MgTe (wurtzite): reaching a set band gap by adjusting thickness of a film with (10-10) faces

The aim of this search is the thickness of a film with (10-10) faces that brings the band gap of MgTe (wurtzite) to 2.45 eV within 0.02 eV. All runs use PBEsol in VASP 6.6.1. I can only run calculations at the following settings: 4, 7.9, 11.9 and 15.8 Å.

At 15.8 Å I get 2.40 eV.
First run: extreme setting, value too low. Remaining settings lie on one side. Run at 11.9 Å gives 2.44 eV.
This result lies within the tolerance, and I ended the search at this point.